**Which of the crystals of space group P-1 has the wanted formation energy**

Among 9 crystals of space group P-1, we search for a formation energy of -0.1948 eV/atom, with a tolerance of 0.0100 eV/atom. The formation energy is calculated for one candidate after another, with r2SCAN+D4 in the unnamed plane-wave code. The table below lists the mean nearest-neighbour distance of each candidate. These values come from earlier calculations.

```
candidate,mean nearest-neighbour distance (Å)
HgH4C3NF2,1.430
Te2H3C4NO,1.364
Al3GaAs2P2,2.359
HgH4C3NCl2,1.482
HgH4C3Br2N,1.516
AlGa3As2P2,2.351
HgH4C3I2N,1.559
H3C4S2NO,1.294
H3Se2C4NO,1.320
```

Among crystals of space group P-1, a larger mean nearest-neighbour distance mostly goes with a lower formation energy. This is known from earlier results. It guided my choice. The search begins with AlGa3As2P2. Its formation energy is -0.3307 eV/atom. Since the result is too low, we look for a smaller mean nearest-neighbour distance. HgH4C3I2N has 1.559 Å. Its result is -0.2292 eV/atom. This is too low. So we pick a crystal with a smaller mean nearest-neighbour distance: HgH4C3NCl2, with 1.482 Å. It gives -0.3136 eV/atom. For HgH4C3NCl2, the result went the wrong way. The rule of thumb does not hold here. The mean nearest-neighbour distance alone does not decide the result. The search goes on. Since the result is too low, we look for a smaller mean nearest-neighbour distance. H3C4S2NO has 1.294 Å. Its result is -0.2011 eV/atom. That matches the target of -0.1948 eV/atom within the tolerance. The search ends with this crystal.